Using PBEsol in the unnamed plane-wave code, we look for the strain along [001] under uniaxial stress at which the transverse strain of Mg2SeS (P-4m2) comes to -0.37 %, with a tolerance of 0.07 %. For this question, the available settings are -1.6, -0.8, +0.8 and +1.6 %, and we cannot compute any values in between.

The first run, at -1.6 %, gives 0.67 %. The current value is too high, and a crystal that is stretched in one direction usually shrinks across it. The next setting is therefore -0.8 %. It returns 0.34 %. We fit a straight line to the last two runs and find the target at roughly +0.92 %. Running at +0.8 %, the nearest available setting, gives -0.33 %. This meets the target of -0.37 % within the tolerance, and the search finishes after three runs.